# Matching a wanted band gap across crystals of space group P-4m2

Sought among 14 crystals of space group P-4m2: a band gap of 1.32 eV, within 0.06 eV. Candidates are calculated one at a time with SCAN+rVV10 in VASP 6.6.1. From previous calculations, the candidates have the following formation energies:

```
candidate    formation energy (eV/atom)
In3AsP2                           -0.30
Al3AsP2                           -0.68
Al3CuAs2Se2                       -0.64
Zn3HgSe4                          -0.60
In2BiP                            -0.10
In2BiSb                           -0.09
Pb2SeS                            -0.32
Al3CuP2Te2                        -0.51
Al3CuAs2Te2                       -0.46
In3AuSb2Te2                       -0.20
Be2SeS                            -1.11
Al3CuP2Se2                        -0.72
KIn3Sb2Te2                        -0.39
Zn3CdSe4                          -0.73
```

Among crystals of space group P-4m2, those with a higher formation energy have mostly had a smaller band gap in earlier results, which guides the search.

KIn3Sb2Te2 first. Its band gap comes out as 0.23 eV. Since the target is undershot, the next candidate is Zn3CdSe4, whose formation energy is lower at -0.73 eV/atom, and it returns 1.47 eV. A straight line through the last two results puts the target at a formation energy of about -0.69 eV/atom. Nearest among those left is Al3AsP2 (-0.68 eV/atom), giving 1.60 eV. The result for Al3AsP2 runs against the rule of thumb, showing that more than formation energy matters. The search continues. As the result is too high, Zn3HgSe4 was taken next because of its higher formation energy, -0.60 eV/atom, and it gives 0.87 eV. By a straight line through the last two results, the target lies near a formation energy of -0.65 eV/atom. Al3CuAs2Se2, at -0.64 eV/atom, comes nearest and gives 1.33 eV. Match found after five runs: this crystal meets 1.32 eV within tolerance.